### Uniaxial strain along x and the shortest interatomic distance of AlN (wurtzite)

Target: a shortest interatomic distance of 1.898 Å for AlN (wurtzite), within 0.001 Å. Variable: uniaxial strain along x. Method: PBE in the unnamed code. The calculations can be done at -3, -1.8, -1.2, -0.6 and 0 % and at no other setting.

Start at 0 %. Result: 1.902 Å.

Because stretching a crystal usually moves its atoms apart and the current value is too high, the next setting to try is −0.6 %. This yields 1.898 Å. The tolerance is met. The search stops here.